Which of 10 crystals of space group Pmmm that contain tungsten has a maximum zone-centre phonon frequency without LO shift of 348 cm⁻¹, within 20 cm⁻¹? We answer this by calculating the maximum zone-centre phonon frequency without LO shift of one candidate after another with PET-OMat-S in UPET.

Earlier calculations provide the volume per atom of each candidate, listed as follows.

```
candidate   volume per atom (Å³)
TiAl2W                    15.706
NbV2WSi8                  13.583
CoRuWMo                   13.999
CoPdPtW                   14.251
HfTi2WO8                  11.680
NbWO5                     14.339
Nb3WO8                    12.310
W2SiGe                    15.262
TaNbAl12W2                15.591
Ta3WO8                    12.234
```

Earlier results for crystals of space group Pmmm that contain tungsten show that those with a larger volume per atom mostly have a lower maximum zone-centre phonon frequency without LO shift. This guides the choice of candidates.

As the first candidate, HfTi2WO8 has a maximum zone-centre phonon frequency without LO shift of 794 cm⁻¹. Being above the target, the result calls for a larger volume per atom. The next candidate, NbWO5 at 14.339 Å³, gives 742 cm⁻¹. Since the result exceeds the target, the next candidate has a larger volume per atom. This is TiAl2W (15.706 Å³), which gives 352 cm⁻¹. This matches the target of 348 cm⁻¹, so the search ends with this crystal.